We seek a crystal with a minimum direct gap of 1.959 eV, within 0.060 eV, among 10 crystals that contain indium. Each candidate is calculated in turn with AM05, using Quantum ESPRESSO 7.5. Before these calculations, all structures had been relaxed with PBE. The candidates and their known mean atomic masses are listed below.

| candidate | structure | mean atomic mass (u) |
|---|---|---|
| Cs2InCuBr6 | I4/mmm | 92.4 |
| Sc2InN3 | Immm | 41.1 |
| ScGaIn2O6 | R3 | 44.0 |
| Al2InBN4 | Pm | 29.5 |
| In2Si2O7 | C2/m | 36.2 |
| Sc2AlInN4 | C2/m | 36.0 |
| ScIn3O6 | P-3m1 | 48.5 |
| Lu2InN3 | Immm | 84.5 |
| Y2ScInN4 | I-4m2 | 49.2 |
| GaInAsP | I2_12_12_1 | 72.6 |

Among crystals that contain indium, a higher mean atomic mass mostly goes with a smaller value of the minimum direct gap, according to earlier results. The search uses this relation.

For the first candidate, Y2ScInN4, the minimum direct gap is 0.774 eV. Too low a value calls for a lower mean atomic mass. The candidate Al2InBN4, with 29.5 u, is calculated next and gives 1.921 eV. This crystal is therefore the one sought, and the search ends.